A screen of crystals that contain zirconium for a given longitudinal speed of sound

Which of 12 crystals that contain zirconium has a longitudinal speed of sound of 7.4 km/s, within 0.1 km/s? We calculate the longitudinal speed of sound for one candidate at a time, with MACE-MPA-0+D3(BJ) in MACE 0.3.16.

The known values of the mean atomic mass are these:

```
candidate        structure  mean atomic mass (u)
Ba2ZrPbO6            Fm-3m                 66.91
ZrNiGe        half-Heusler                 74.18
BaZr2PbO6             Pmm2                 62.30
ZrTi5N4O6               Cm                 30.16
ZrSi3Ge2O12             P1                 28.48
Ba2SrZrTi2O9         P-3m1                 46.22
Sr2ZrPdO6            Fm-3m                 46.89
ZrTi3Ni4Ge4          P-43m                 63.34
Ce3ZrO8             P4/mmm                 53.30
Ba3ZrSn2O9            Cmmm                 58.98
Ba3Zr2TiO9           P-3m1                 52.42
BaSrZrSnO6          P4/mmm                 53.09
```

For crystals that contain zirconium, earlier results link mean atomic mass and longitudinal speed of sound. Where the mean atomic mass is higher, the longitudinal speed of sound is mostly lower. This helps us pick candidates. We start with BaZr2PbO6. The result is 5.9 km/s. This lies below the target. So we move to a lower mean atomic mass. Sr2ZrPdO6 has 46.89 u and gives 6.3 km/s. This is too low. So we pick a crystal with a lower mean atomic mass: ZrTi5N4O6, with 30.16 u. It gives 7.9 km/s. The result is too high. A crystal with a higher mean atomic mass should help. We choose Ba2SrZrTi2O9, at 46.22 u, and get 7.2 km/s. After four runs, the search stops. The results and the search rule point to a mean atomic mass between 30.16 u and 46.22 u. None of the remaining candidates lies there. The nearest value came from Ba2SrZrTi2O9: 7.2 km/s.